Search over biaxial strain in the (001) plane for a wanted mean nearest-neighbour distance of BeTe (zinc blende)

Calculations with PBEsol in GPAW were used to find the biaxial strain in the (001) plane at which BeTe (zinc blende) has a mean nearest-neighbour distance of 2.4501 Å, within 0.0010 Å. The settings at which runs are possible are limited to 0, +0.75, +1.5 and +2.25 %.

A first run was made at 0 % and gave 2.4290 Å. So far the value is too low. The next setting, +1.5 %, was picked on the side indicated by the fact that stretching a crystal usually moves its atoms apart, and it gave 2.4435 Å. A straight line through the last two runs reaches the target at about +2.18 %. The nearest available setting, +2.25 %, was run next and gave 2.4507 Å. This agrees with the target of 2.4501 Å within the tolerance. In total, three runs were made.